Which of 10 films that contain phosphorus has an electron affinity of 4.70 eV, within 0.04 eV? Candidates were calculated one after another with rSCAN in VASP 6.6.1. Structural relaxation had been carried out beforehand with PBEsol. Values of the band gap from earlier calculations are available for all candidates and are collected in the table below.

\begin{tabular}{lrrr}
\hline
candidate & crystal structure & film & band gap (eV) \\
\hline
GaInP2(100) & Pmn2\_1 & 8.0 Å & 1.59 \\
AlGaSbP(11-20) & R3m & 8.2 Å & 1.10 \\
Al2AsP(100) & Pmn2\_1 & 9.9 Å & 1.17 \\
AlInP2(11-20) & P3m1 & 8.0 Å & 2.04 \\
Al2SbP(11-20) & R3m & 10.3 Å & 0.60 \\
Al2PN(11-20) & P3m1 & 8.6 Å & 1.50 \\
Ga3In2P5(11-20) & R3m & 5.9 Å & 0.71 \\
Ga2AsP(010) & Cm & 11.7 Å & 1.53 \\
NaLi5P2(11-20) & P3m1 & 10.8 Å & 1.50 \\
Al5As2P3(100) & Imm2 & 7.9 Å & 1.61 \\
\hline
\end{tabular}

The choice of the next candidate was based on earlier results for films that contain phosphorus, in which a larger band gap mostly accompanies a smaller electron affinity.

With GaInP2(100) as the first candidate, the electron affinity is 4.01 eV.

With the value below the target, we turned to Al2AsP(100), whose band gap is smaller at 1.17 eV, giving 4.68 eV.

No other candidates were needed, because this crystal meets the target of 4.70 eV within the tolerance.